Among 10 crystals of space group I-42d, we look for one with a Grüneisen parameter of 0.387, within 0.030. The Grüneisen parameter is calculated with PBEsol in VASP 6.6.1 for one candidate after another. Earlier calculations have already provided the Debye temperature for all candidates. They are collected in the following table.

```
candidate  elastic Debye temperature (K)
CdGeAs2                           258.44
CuBS2                             555.60
AlCuSe2                           296.93
GeO2                              284.15
CuBTe2                            315.15
CuBSe2                            390.60
GeSe2                             169.20
CdGeP2                            333.97
InCuSe2                           228.08
CuBO2                             624.21
```

Earlier results for crystals of space group I-42d show that those with a higher Debye temperature mostly have a larger Grüneisen parameter. We use this to guide the choice. Our first candidate, CuBO2, has a Grüneisen parameter of 1.937. The result is above the target. We therefore try GeSe2, with a lower Debye temperature of 169.20 K, and obtain 0.398. That is close enough to the target of 0.387, so this crystal is our answer.